At which pressure does the volume per atom of ZrHfSe4 (I-4m2) come to 24.9 Å³, within 0.2 Å³? We answered this with PBEsol calculations in VASP. Only 0, 1.5, 3 and 4.5 GPa are available as settings for the runs.

The run at 4.5 GPa gives 23.0 Å³. It is known that pressure lowers the volume per atom. The result so far was too low, so the next setting was 1.5 GPa. This gave 24.3 Å³. The linear estimate is 0.1 GPa. The nearest setting we can use is 0 GPa. It gives 25.3 Å³. 0 GPa and 1.5 GPa are adjacent settings, and the target of 24.9 Å³ falls between their results. Neither result lies within the tolerance. The search therefore ends without a match. The nearest result is 25.3 Å³, from 0 GPa. By linear interpolation, the target would be reached near 0.6 GPa.